We looked for the pressure at which the minimum direct gap of AlBN2 (P-6m2) comes to 2.19 eV, allowing a tolerance of 0.01 eV. Each run used LDA in Quantum ESPRESSO. The crystal structures were relaxed beforehand with PBE+D3(BJ), a different method from the one used for the values here. Bear in mind that we can only look at 0, 1, 2 and 4 GPa, since those are the settings for which runs can be done here.

The first run, at 0 GPa, gives 2.29 eV. The first run sat at one end of the available settings and its value came out too high. That leaves only the settings on one side, so the next run uses 1 GPa, which gives 2.19 eV. That is close enough to the target of 2.19 eV, and the search ends.